Selecting from crystals of space group P4/mmm by effective electron mass

We search 10 crystals of space group P4/mmm for an effective electron mass of 0.55 mₑ. The tolerance is 0.01 mₑ. Candidates are calculated one after the other with PBEsol in Quantum ESPRESSO.

For each candidate, the band gap is known from earlier calculations. The values are as follows.

```
candidate   band gap (eV)
BaTiSO2             0.522
CaZrAl2O6           1.768
Rb2MgZnF6           4.500
Ba3TiSn2O9          1.558
Rb4HCl3             3.104
Li5AgSO2            2.472
CsN3                3.836
Tl2IBr              1.474
HfPbSO2             1.339
BaSr2Ti3O9          1.819
```

In earlier results for crystals of space group P4/mmm, a larger effective electron mass mostly comes with a larger band gap. Candidates are chosen with this in mind.

First, BaTiSO2: the effective electron mass is 0.34 mₑ. Since this is too low, a crystal with a larger band gap is taken next: BaSr2Ti3O9, with a band gap of 1.819 eV, which gives 0.55 mₑ. The result is close enough to 0.55 mₑ, so this is the crystal looked for.